**SiO2 (I-42d) with the share of Si replaced by Ti varied to match a required maximum zone-centre vibration frequency**

Task: find the share of Si replaced by Ti that gave SiO2 (I-42d) a maximum zone-centre vibration frequency of 1183 cm⁻¹, to within 7 cm⁻¹. The calculations were done with PBEsol in VASP. Runs could be carried out only at 0, 25, 50, 75 and 100 %, so the search was restricted to these settings.

The first run, at 100 %, gave 997 cm⁻¹. With the first run at the end of the available range and its result too low, every remaining candidate lay on one side. We took 75 % next and obtained 1077 cm⁻¹. The linear estimate from the last two runs was about 42 %. The closest setting available was 50 %, and it gave 1140 cm⁻¹. Treating the last two results as lying on a straight line gave an estimate of about 33 %, so the next run was made at 25 %, yielding 1161 cm⁻¹. Moving the right way but not far enough, we took a further step to 0 %. It gave 1179 cm⁻¹. The result was close enough to 1183 cm⁻¹, within the tolerance, and the search stopped here.